Aim: the biaxial strain in the (0001) plane that brings the mean nearest-neighbour distance of GaInSb2 (P3m1) to 2.762 Å, within 0.001 Å. Method: SevenNet-0 in SevenNet 0.13.0. My calculations are restricted to the settings -2, -1, 0, +1 and +2 %, so I cannot evaluate any value in between.

I start at 0 %. The result is 2.752 Å. So far the value is too low. It is known that stretching a crystal usually moves its atoms apart. I therefore choose +1 % as the next setting and obtain 2.759 Å. The direction was right, but the step too short. At +2 %, further on, the result is 2.762 Å. With this the target is met, and I close the search after three runs.